## Matching a required formation energy within crystals that contain hafnium

Out of 15 crystals that contain hafnium, I want one whose formation energy comes to -0.8896 eV/atom within 0.0900 eV/atom. The calculations use RPBE in SIESTA 5.4.2, and I do them for one candidate at a time.

For each candidate, the mean nearest-neighbour distance is known from earlier calculations:

| candidate | structure | mean nearest-neighbour distance (Å) |
|---|---|---|
| Hf3TiO8 | Cmmm | 2.17 |
| HfN | zinc blende | 2.14 |
| Zr3HfN4 | P-3m1 | 2.30 |
| HfTiSi2O8 | Immm | 1.87 |
| HfN | WC type | 2.32 |
| Cs2BaHfS4 | P-3m1 | 3.01 |
| HfTiO4 | C2/m | 1.99 |
| KYHf2O6 | Amm2 | 2.16 |
| ZrHfSi2O8 | Immm | 1.88 |
| HfC | rock salt | 2.34 |
| Hf2P | P-62m | 2.71 |
| HfSiO4 | F-43m | 1.70 |
| HfW2 | cubic Laves | 2.87 |
| HfTiMoN3 | P3m1 | 2.19 |
| LiYZrHfO6 | I-4 | 2.17 |

My choice follows a trend from earlier results for crystals that contain hafnium: a larger mean nearest-neighbour distance mostly means a higher formation energy.

Starting with HfTiMoN3, I obtain a formation energy of -1.2189 eV/atom.

Below the target, so next comes HfN (WC type), whose mean nearest-neighbour distance is larger at 2.32 Å. It gives -1.3582 eV/atom.

With HfN (WC type) the result moved away from the target. So mean nearest-neighbour distance alone does not settle it, and I continue. Since the result is below the target, I picked a crystal with a larger mean nearest-neighbour distance: HfC, at 2.34 Å. It gives -0.9999 eV/atom.

The value lies below the target, which points to a larger mean nearest-neighbour distance. The next candidate is Hf2P, with 2.71 Å, and it yields -0.8803 eV/atom.

That is within tolerance of the target, so this is the crystal the search was for.